Tuning the effective hole mass of GeSnSe2S2 (single layer) by strain along a shortest lattice vector under uniaxial stress

For GeSnSe2S2 (single layer), the strain along a shortest lattice vector under uniaxial stress is sought at which the effective hole mass equals 0.419 mₑ within a tolerance of 0.005 mₑ. The calculations use r2SCAN in GPAW 26.7.0. At settings other than -2.4, -1.2, 0, +1.2 and +2.4 %, no runs could be done.

The search begins at 0 %, where the result is 0.445 mₑ.

The value lies above the target. To establish the direction of change, a further run is made at +1.2 %, which yields 0.471 mₑ.

A straight line through the last two runs reaches the target at about -1.2 %. The nearest available setting is -1.2 %, which gives 0.422 mₑ.

The deviation from the target is now within the tolerance, and the search is concluded.